Adjusting pressure to reach a target volume per atom in ZrSiC2 (P3m1)

Target for this series: a volume per atom of 12.71 Å³ for ZrSiC2 (P3m1), within 0.03 Å³, by adjusting the pressure. Calculations are done with PBEsol in VASP. It should be recorded that runs were possible at 0, 3, 6 and 9 GPa and at no other settings.

The initial run at 0 GPa returned 13.15 Å³.

Since the value so far is too high and pressure lowers the volume per atom, the search continued with 3 GPa. This run gave 12.92 Å³.

The last two results, joined by a straight line, indicate roughly 5.7 GPa. At 6 GPa, the closest setting, the result was 12.71 Å³.

This result falls within the accepted tolerance around the target of 12.71 Å³. No further setting was tested.